The question was which of 12 films that contain gallium would reach an ionisation energy of 6.3 eV, to within 0.1 eV. To answer it, the ionisation energy was calculated for one candidate after another with PBEsol, using VASP. The atomic positions and cell shapes came from an earlier relaxation with PBE. Earlier calculations had given the band gap for each candidate, as shown in the following table.

| candidate | crystal structure | film | band gap (eV) |
|---|---|---|---|
| Li2Ga2TeSe3(11-20) | – | 8 Å, Te at the surface | 1.2 |
| GaInTeSe(100) | C2 | 12.7 Å | 0.8 |
| GaInS3(010) | Cm | 7.6 Å | 1.6 |
| GaCuSe2(110) | I-42d | 8.0 Å | 1.0 |
| AlGa3Sb2As2(11-20) | P3m1 | 10.5 Å | 0.8 |
| Li2Ga2Se3S(11-20) | – | 8 Å, S at the surface | 1.4 |
| GaCuTe2(110) | I-42d | 8.6 Å | 0.9 |
| GaAlSb2(11-20) | R3m | 13.2 Å | 0.6 |
| Ga2BiSb(110) | I-42d | 8.9 Å | 0.3 |
| Ga2PN(11-20) | P3m1 | 7.1 Å | 1.0 |
| AlGaSbAs(11-20) | P3m1 | 8.4 Å | 1.0 |
| GaAs(110) | zinc blende | 18.3 Å | 0.6 |

The choice was guided by earlier results for films that contain gallium, in which a larger band gap was mostly found together with a higher ionisation energy.

1. First, AlGaSbAs(11-20) was calculated, giving an ionisation energy of 5.1 eV.
2. Because the result was too low, the search turned to a larger band gap. GaInS3(010), with a band gap of 1.6 eV, gave 6.3 eV.

This matched the target of 6.3 eV, and the search was stopped.